Finding the pressure that gives Nb4Se3S (P-6m2) a chosen lattice parameter a

For Nb4Se3S (P-6m2), we need the pressure at which its lattice parameter a comes to 6.6723 Å within 0.0100 Å. We find it with PET-OMat-S runs in UPET 0.3.1. We can run at 0, 5, 10 and 15 GPa only.

At 0 GPa, the first result is 6.8394 Å.

So far the result is too high. Given that pressure usually shortens the lattice parameters, 10 GPa is the natural next step, and it gives 6.6752 Å. Since this falls within the tolerance, no further run is needed.